**Screening of crystals that contain lanthanum for a target band gap**

PW91 calculations in GPAW are used to identify, among 10 crystals that contain lanthanum, a crystal whose band gap equals 6.8 eV within 0.3 eV. One candidate is calculated at a time.

Values of the formation energy from earlier calculations are given below for all candidates.

```
candidate,structure,formation energy (eV/atom)
LaYO3,P3m1,-3.50
La2ScAlO6,P4/mmm,-3.36
LaH2,fluorite,-0.65
La2O3,P-3m1,-3.45
LaGa2,P6/mmm,-0.69
LaCu2,P6/mmm,-0.25
LaH2F,P6/mmm,-1.68
LaYF6,P2/m,-4.12
LaLuF6,P2/m,-4.04
LaLuO3,P3m1,-3.43
```

Candidates are selected on the basis that, for crystals that contain lanthanum, earlier results mostly link a higher formation energy with a smaller band gap.

The search begins with LaYO3, for which a band gap of 4.0 eV is calculated. As the result is too low, LaYF6 is calculated next, its formation energy of −4.12 eV/atom being lower. It yields 6.6 eV. This crystal is therefore the one sought, and the search was ended after two runs.